This search looks for the strain along the line at right angles to a shortest lattice vector under uniaxial stress at which the ionisation energy of InS (single layer) comes to 6.97 eV, within 0.01 eV, using HSE06+D3(BJ)-ATM in the unnamed code. All calculations use structures relaxed beforehand with PBEsol. We can run calculations only at 0, +0.8, +1.6 and +3.2 %.

A first run at 0 % returns 6.99 eV. Because the first run already sits at an extreme setting and its value is too high, the search can only move in one direction. The next run takes +0.8 % and yields 6.97 eV. That is within the tolerance, which ends the search after two runs.